**Screening of crystals of space group P4/mmm that contain chlorine by mean nearest-neighbour distance**

A mean nearest-neighbour distance of 2.9430 Å, within 0.0300 Å, was sought among 11 crystals of space group P4/mmm that contain chlorine by calculating one candidate at a time with PBE in Quantum ESPRESSO.

Known values of mean atomic mass for the candidates are given in the table.

| candidate | mean atomic mass (u) |
|---|---|
| YBi2ClO4 | 75.79 |
| Mg2SnPCl3 | 43.52 |
| Na2BrCl | 40.33 |
| CsSrBrCl2 | 74.27 |
| SrMgCl4 | 42.29 |
| CsRbBrCl | 83.43 |
| Li2ClF | 17.08 |
| CdPbCl4 | 76.90 |
| NaCuCl2 | 39.36 |
| Ca2SnPCl3 | 48.03 |
| BaNa4S2Cl2 | 40.48 |

For crystals of space group P4/mmm that contain chlorine, earlier results indicate that the mean nearest-neighbour distance is mostly larger where the mean atomic mass is higher. This was taken into account when the candidates were chosen. For SrMgCl4, the first candidate, the calculation gave 2.8621 Å. A crystal with a higher mean atomic mass was needed after this low value, and Ca2SnPCl3, at 48.03 u, was calculated, giving 2.8629 Å. This result is too low, so a candidate with a higher mean atomic mass was taken next: YBi2ClO4, with a mean atomic mass of 75.79 u. It gave 2.4131 Å. Contrary to expectation, the result for YBi2ClO4 lies further from the target, so the mean atomic mass alone is not decisive. Further candidates were then calculated. As the value fell short of the target, CsRbBrCl, whose mean atomic mass is higher at 83.43 u, was calculated next and gave 3.5137 Å. A straight line through the last two results indicates a mean atomic mass near 79.47 u. Among those left, CdPbCl4 (76.90 u) is nearest and gave 2.9193 Å. With this, the sought crystal was found after five runs in total.